The aim is to find which of 12 crystals that contain silicon has a minimum direct gap of 0.879 eV, within 0.200 eV. The minimum direct gap is calculated with SCAN in VASP 6.6.1, one candidate at a time. Before these calculations, the structures had been relaxed with PBEsol.

The following table gives the known mean atomic mass of every candidate.

| candidate | structure | mean atomic mass (u) |
|---|---|---|
| FeSi | P2_13 | 42.0 |
| SiGe3 | R-3m | 61.5 |
| Si5GeC6 | P3m1 | 23.8 |
| Si3Ge2 | R-3m | 45.9 |
| SiO2 | P6_222 | 20.0 |
| Zr5SiN8 | F-43m | 42.6 |
| NaAlSi2O6 | C2/c | 20.2 |
| TiSiC2 | P6_3mc | 25.0 |
| SiO2 | P3_221 | 20.0 |
| WMo2Si6 | C222 | 60.5 |
| Si3Ge | R3 | 39.2 |
| SiO2 | P3_121 | 20.0 |

The choice is guided by earlier results for crystals that contain silicon, in which a higher mean atomic mass was mostly accompanied by a smaller minimum direct gap. For the first candidate, Zr5SiN8, the calculated minimum direct gap is 1.282 eV. This is too high, so the next candidate should have a higher mean atomic mass: Si3Ge2, with 45.9 u. It gives 1.374 eV. The value for Si3Ge2 runs against the expected trend and lies further from the target. Other factors besides the mean atomic mass play a part, and the search continues. Because the last result is too high, the search moves to a crystal with a higher mean atomic mass, namely WMo2Si6 (60.5 u). The result is 0.759 eV. Since this result is within the tolerance of the target value, the search among the candidates is complete.